The aim is to find the strain along [100] under uniaxial stress at which the uniaxial stress of CuS (P4_2/mmc) reaches -1.6 GPa, to within 0.2 GPa. Calculations with PBEsol in VASP are used for this. The available settings are limited to -1.6, -0.8, +0.8 and +1.6 %.

The first run, at +0.8 %, gives 0.8 GPa. So far the value is too high. It is known that more stretching needs more tensile stress. Accordingly, -0.8 % is tried next and gives -0.8 GPa. A straight line through the last two runs reaches the target at about -1.60 %. The nearest available setting is -1.6 %, which gives -1.5 GPa. The result is close enough to the target, and no further runs are needed.